For B2PN (P3m1), the strain along [1-100] under uniaxial stress is adjusted until the calculated volume per atom lies within 0.01 Å³ of 8.77 Å³. All runs use PET-OMAD-S in UPET 0.3.1. Calculations are available only at the following settings: 0, +0.8, +1.6 and +2.4 %.

Starting at +2.4 %, the result is 8.81 Å³. It is known that stretching a crystal usually gives it more volume. With the present value too high, the next run uses +0.8 % and gives 8.72 Å³. From the last two runs a linear estimate gives about +1.69 %, so the next run is at +1.6 %, the nearest setting to it. It returns 8.77 Å³. The deviation from 8.77 Å³ is within the tolerance. The search is complete after three runs.